At which biaxial strain in the (001) plane does the in-plane stress of Ta (bcc) reach -3.98 GPa, within 0.50 GPa? This was determined by PBE calculations in CP2K 2026.2. Results can be obtained at -2, -1, +1 and +2 %, but not at intermediate or further settings.

The first run, at -1 %, gives -2.50 GPa.

So far the value is too high. It is known that more stretching needs more tensile stress. The search therefore continues with -2 %, and the result is -5.01 GPa. Between the adjacent settings -2 % and -1 %, the results bracket the target of -3.98 GPa, yet both lie outside the tolerance. The best available choice is therefore -2 %, which gives -5.01 GPa. By linear interpolation, the target corresponds to about -1.6 %.